## Matching a target Young's modulus within a set of crystals of space group P4/mmm that contain oxygen

Goal: a Young's modulus of 237.73 GPa, within 4.00 GPa. Candidates: 12 crystals of space group P4/mmm that contain oxygen. Method: MACE-MPA-0 in MACE, one candidate per run. Earlier calculations give the formation energy of each candidate:

| candidate | formation energy (eV/atom) |
|---|---|
| LiInO | -1.229 |
| AlRuBi2O6 | -1.515 |
| SrCdO2 | -1.981 |
| Rb2TaNbO6 | -2.607 |
| Sr2ZrOsO6 | -2.566 |
| Sr3Ru2SnO9 | -2.025 |
| TaRuPb2O6 | -1.760 |
| Ba4Zr2HfSnO12 | -3.162 |
| La2TiGaO6 | -3.073 |
| Sr3Ta2SnO9 | -2.794 |
| EuTi2PbO6 | -2.878 |
| CsNaNb2O6 | -2.434 |

Earlier results for crystals of space group P4/mmm that contain oxygen show that a higher formation energy mostly goes with a lower Young's modulus. This guides the choice. We start with Rb2TaNbO6. The result is 276.88 GPa. This is too high. So the next crystal should have a higher formation energy. We take Sr3Ru2SnO9, with formation energy -2.025 eV/atom. It gives 180.30 GPa. A straight line through the last two results reaches the target at a formation energy near -2.371 eV/atom. The closest candidate still left is CsNaNb2O6 (-2.434 eV/atom), which gives 236.76 GPa. So this is the crystal we were looking for.